The in-plane stress of Mn2TeSe (P-6m2) depends on the biaxial strain in the (11-20) plane. The setting at which it reaches 0.674 GPa, within 0.070 GPa, is located here by calculations with PET-OMat-S in UPET 0.3.1. The available settings are restricted to -1, -0.5, +0.5 and +1 %, and no intermediate values can be computed.

A first calculation at -1 % yields -0.669 GPa. The value obtained so far is too low. Since more stretching needs more tensile stress, the next run is made at -0.5 %, which gives -0.341 GPa. A linear estimate from the last two results places the target near +1.05 %. The run is therefore made at +1 %, the closest setting available, and yields 0.668 GPa. The result is thus close enough to the target, and the search is complete after three runs.